For 10 crystals that contain hafnium, the question is which one reaches a band gap of 2.801 eV within 0.090 eV. One candidate after another is calculated with G0W0@PBEsol, using VASP 6.6.1. The crystal structures were relaxed beforehand with PBE+D3(BJ).

Listed below is the mean atomic mass of each candidate, known before the search.

```
candidate,structure,mean atomic mass (u)
HfSO,P-4m2,75.52
MgHfO3,P4mm,50.16
Hf2SnSe6,P-3m1,105.50
HfS2,Pa-3,80.87
ZrHf2Se2S4,C2/m,81.60
Hf2Se3S,P3m1,104.33
ZrHf2TeSeS4,Cm,87.00
ZrHf2S6,P-3m1,71.17
HfSnSe3S,P3m1,94.36
HfS2,I-42d,80.87
```

Guided by earlier results for crystals that contain hafnium, in which a higher mean atomic mass mostly came with a smaller band gap, the search picks its candidates accordingly.

As a starting point, Hf2Se3S is calculated, giving a band gap of 0.968 eV. A lower mean atomic mass is needed after this low result, and HfSO, at 75.52 u, is calculated next, giving 2.836 eV. In total two runs were needed to find the crystal that was looked for.